Goal: find the share of Ge replaced by Si that gives Pd2Ge (P-62m) a volume per atom of 14.17 Å³, to within 0.04 Å³. Each run is a PBEsol calculation in Quantum ESPRESSO 7.5. Calculations exist for 0, 33.3, 66.7 and 100 % and for no other settings.

We start at 33.3 %. The result is 14.52 Å³. Above target. With only one run the direction is unclear, so we test 100 %, which gives 13.91 Å³. A linear estimate from the last two runs points to about 72 %. We run the nearest setting, 66.7 %, and get 14.19 Å³. The result meets the tolerance. We stop here.